# Search of crystals of the Cu3Au type for a wanted Debye temperature

Which of these 12 crystals of the Cu3Au type has a Debye temperature of 345.63 K, give or take 10.00 K? One candidate at a time, PET-OMAD-S calculations in UPET 0.3.1 answer that.

Here is the volume per atom for each candidate, taken from earlier calculations:

| candidate | volume per atom (Å³) |
|---|---|
| ZrPt3 | 15.94 |
| PtRu3 | 13.70 |
| HfAl3 | 16.69 |
| TiIr3 | 14.06 |
| SrPb3 | 30.21 |
| YIn3 | 23.75 |
| CuAu3 | 15.63 |
| VRh3 | 13.21 |
| Pd3Rh | 14.27 |
| Sc3In | 22.13 |
| TiAl3 | 15.39 |
| ZrAl3 | 16.88 |

Among crystals of the Cu3Au type, a larger volume per atom mostly goes with a lower Debye temperature, at least in earlier results. That is a useful guide here.

Starting with ZrAl3, the result is 477.25 K.

With the last result too high, Sc3In follows (volume per atom 22.13 Å³, which is larger), and it gives 342.04 K.

Close enough: this is the crystal that was wanted.